At what share of N replaced by S does NbMoN2 (Imm2) have a lattice parameter b of 11.735 Å, within 0.020 Å? PBEsol runs in VASP are used to find out. The available settings are 0, 6.25, 12.5 and 25 %, and nothing in between can be run.

Run one: 0 %, giving 11.427 Å. Run one took an extreme setting and fell short. Settings on one side are all that is left. Trying 12.5 % gives 11.580 Å. The last two results, joined by a straight line, point to about 25.2 %. At 25 %, the closest setting, the value is 11.730 Å. That is within the tolerance of the target, so the search ends.